Calculations with PBEsol in VASP 6.6.1 are used to locate the pressure at which C (diamond) has a mean nearest-neighbour distance of 1.536 Å, within 0.001 Å. Calculations are available only at 0, 4, 8, 12 and 16 GPa.

Beginning at 0 GPa, the calculation returns 1.540 Å. It is known that pressure usually brings the atoms closer together. Given a result that is too high, the search continued with 8 GPa, which gave 1.531 Å. A straight line through the last two runs reaches the target at about 3.6 GPa. The nearest available setting is 4 GPa, which gives 1.536 Å. The result is close enough to 1.536 Å to lie within the tolerance, so the search stops here.